Density of Al4GaAs2P3 (Imm2) as a function of biaxial strain in the (001) plane

The aim is to find the biaxial strain in the (001) plane at which Al4GaAs2P3 (Imm2) has a density of 3.16 g/cm³ to within 0.01 g/cm³. Each run is a GFN1-xTB calculation in tblite 0.8.0. Only 0, +1, +2 and +3 % can be used as settings for the runs.

The first run, at +1 %, gives 3.19 g/cm³. The search moves to +3 %, because the value is too high and stretching a crystal usually lowers its density. The result there is 3.14 g/cm³. A straight line through the last two runs reaches the target at about +2.2 %. The nearest available setting is +2 %, which gives 3.16 g/cm³. This is within the tolerance, so the search ends after three runs.